The question here is at which strain along [11-20] under uniaxial stress the volume per atom of AlIn2As3 (P3m1) reaches 26.114 Å³, within 0.020 Å³. We answer it with PBEsol calculations in GPAW 26.7.0. Runs can be done at -3.6, -2.4, -1.2 and 0 %, but not at any setting in between or beyond.

We start at 0 % and get 26.266 Å³. Physics helps here: stretching a crystal usually gives it more volume. As the current value is too high, we move to −1.2 %. The result is 26.121 Å³. This result is close enough, so no further runs are needed.